**On the pressure required for a given lattice parameter b in TiSi2 (Fddd)**

This page records a search for the pressure that brings the lattice parameter b of TiSi2 (Fddd) to 8.2378 Å (tolerance 0.0100 Å), using PBE as implemented in VASP. Runs can be carried out at 0, 2.5, 5 and 7.5 GPa and at no other settings.

A first calculation at 0 GPa gives a value of 8.2673 Å.

The result up to this point is too high. Given that pressure usually shortens the lattice parameters, the setting 2.5 GPa is taken next, and it gives 8.2105 Å. The search ends without a setting that satisfies the tolerance. The target, 8.2378 Å, falls between the results for the adjacent settings 0 GPa and 2.5 GPa. Of these, 2.5 GPa comes closest, giving 8.2105 Å. Interpolating linearly, the target would be reached at approximately 1.3 GPa.